# Which of the crystals that contain titanium has the wanted band gap

The target was a band gap of 0.561 eV, within 0.020 eV. The candidates were 10 crystals that contain titanium. I calculated one at a time, with r2SCAN+D3(BJ) in GPAW. Earlier calculations give the formation energy for each candidate:

| candidate | structure | formation energy (eV/atom) |
|---|---|---|
| TiSe3 | P2_1/m | -0.97 |
| TiMo3S8 | P-6m2 | -1.15 |
| Hf2TiSe3S3 | Cm | -1.63 |
| Ti4Te5Se3 | Pm | -1.00 |
| TiTe2 | P6_3/mmc | -0.72 |
| HfTi2Se6 | P-31m | -1.38 |
| HfTiSe2S2 | Pm | -1.57 |
| ZrTiS4 | C2/m | -1.72 |
| TiBrCl3 | P1 | -1.79 |
| HfTiVTe2S4 | Cm | -1.24 |

For crystals that contain titanium, earlier results show a clear trend. A higher formation energy usually means a smaller band gap. So I picked candidates with that in mind.

Hf2TiSe3S3 came first, with a result of 0.444 eV. The result was below the target. So I went to a lower formation energy and chose ZrTiS4 (-1.72 eV/atom). That gave 0.560 eV. This one fits, so I stopped here.